# Search among crystals of 5 elements for a specified formation energy

The aim is to identify, among 12 crystals of 5 elements, one whose formation energy equals −2.321 eV/atom within 0.100 eV/atom. Each candidate is calculated separately in CP2K 2026.2 using PBEsol.

The following table lists the mean nearest-neighbour distance of the candidates, taken from previous calculations.

| candidate | structure | mean nearest-neighbour distance (Å) |
|---|---|---|
| Zr2HfTi4TaSi8 | Cm | 2.51 |
| TiSn3TeSe3S4 | Cm | 2.58 |
| ZrSiGeSnO8 | P1 | 1.74 |
| Al2In4B2Sb3As5 | Pm | 2.39 |
| Al2In2SbAsP2 | Pmm2 | 2.50 |
| Cr3Ag2TeSe4S2 | P3 | 2.42 |
| Al8In2Sb2As3P5 | Cm | 2.45 |
| Co2Pd2BiSbAs2 | Pmm2 | 2.52 |
| Al3GaSbAs2P | Pm | 2.46 |
| HfSiGeSnO8 | I-4m2 | 1.78 |
| BaSrZrTiO6 | F-43m | 2.16 |
| BaSrCa2Nb4O12 | I4mm | 2.15 |

The search is guided by earlier results for crystals of 5 elements: in these, a larger mean nearest-neighbour distance is mostly accompanied by a higher formation energy.

Al2In4B2Sb3As5 is taken as the starting candidate, and its formation energy is found to be 0.060 eV/atom. That is too high, so the next candidate has a smaller mean nearest-neighbour distance: HfSiGeSnO8, at 1.78 Å. It gives −2.347 eV/atom. The deviation from the target is within the tolerance, which identifies this crystal as the one sought.